Volume per atom of Ni3Cu3Sn2 (Pm) tuned by pressure

The question was at which pressure the volume per atom of Ni3Cu3Sn2 (Pm) came to 13.6 Å³, within 0.1 Å³. This was answered by revPBE calculations in SIESTA. We could run the calculations at 0, 3, 6 and 9 GPa, and at no other settings.

A first calculation at 6 GPa gave 13.4 Å³. The value so far was too low. Since pressure lowers the volume per atom, the next run used 3 GPa, on the side this pointed to, and gave 13.7 Å³.

That met the target within the tolerance. The search was closed after two runs. Between the runs, interpolation gave about 4.00 GPa as the setting for exactly 13.6 Å³.